# Reaching a target lattice parameter a for Al3GaO6 (R3) by varying the share of Al replaced by Sc

To find the share of Al replaced by Sc for which the lattice parameter a of Al3GaO6 (R3) equals 5.232 Å within 0.030 Å, we run a series of PBE calculations in VASP. Runs can be carried out at 0, 33.3, 66.7 and 100 % but not in between or beyond these settings.

Our first run is at 33.3 % and gives 5.032 Å. The result lies below the target. To learn which way to go, we add a run at 0 %, which gives 4.872 Å. From a linear estimate based on the last two runs, the target lies at about 75 %. Running at 66.7 %, the nearest available setting, yields 5.171 Å. That moved toward the target without reaching it, so the next run goes further, to 100 %, and gives 5.297 Å. The search ends without a setting that meets the tolerance. The target of 5.232 Å lies between the results for 66.7 % and 100 %, two neighbouring settings, but neither is close enough. The nearer of the two is 66.7 %, with 5.171 Å, and a straight line between the two results reaches the target at about 83 %.

The runs discussed so far are gathered below, listed in the sequence in which they were done.

| share replaced (%) | a (Å) |
|---|---|
| 33.3 | 5.032 |
| 0 | 4.872 |
| 66.7 | 5.171 |
| 100 | 5.297 |